## Progress report: pressure and the bulk modulus of MgSe (rock salt)

The aim of this search is the pressure that brings the bulk modulus of MgSe (rock salt) to 88.3 GPa within 1.0 GPa. All runs use PBEsol in Quantum ESPRESSO 7.5. Runs are possible only at 0, 1.5, 3, 4.5 and 6 GPa, so the answer has to come from these settings.

At 0 GPa I get 65.1 GPa. First run: extreme setting, value too low. Remaining settings lie on one side. Run at 3 GPa gives 77.1 GPa. Drawing a straight line through the last two results, I estimate the target at roughly 5.8 GPa. I ran the closest available setting, 6 GPa, and got 88.7 GPa. This is within the tolerance, so I stopped the search after three runs.